## Finding the shear strain between [010] and [001] at which Zr5HfN6 (C2/m) reaches a target mean nearest-neighbour distance

We look for the shear strain between [010] and [001] at which Zr5HfN6 (C2/m) has a mean nearest-neighbour distance of 2.2727 Å. A difference of 0.0010 Å is allowed. The runs use MACE-MPA-0 in MACE 0.3.16. Only a fixed set of settings can be used. These are 0, +1.5, +3 and +4.5 %.

We start at 0 %. The result is 2.2767 Å. The first run already sat at an end of the range and came out too high. So the search can only move in one direction. We try +3 % next. It gives 2.2622 Å. The linear estimate from the last two runs is about +0.8 %. The closest setting we can use is +1.5 %. There the result is 2.2697 Å. No setting meets the target. The target of 2.2727 Å lies between the results for 0 % and +1.5 %, which are neighbours. Neither result is within the tolerance. The closest is +1.5 %, with 2.2697 Å. A straight line between the two results reaches 2.2727 Å at about +0.9 %.